We search for the pressure that brings the band gap of ScInO3 (R3c) to 2.936 eV within 0.020 eV, using AM05 in Quantum ESPRESSO. The structures are relaxed with PBEsol first and then used as they are. We can run calculations only at 0, 3, 6, 9 and 12 GPa.

At 0 GPa, the first run yields 2.845 eV. Because the first run sits at an end of the range and falls short, the search continues on the one remaining side. Setting 6 GPa follows and yields 3.022 eV. The linear estimate from the last two runs puts the target near 3.1 GPa. We run the closest setting, 3 GPa, and get 2.937 eV. The result lies within the tolerance, which ends the search after three runs.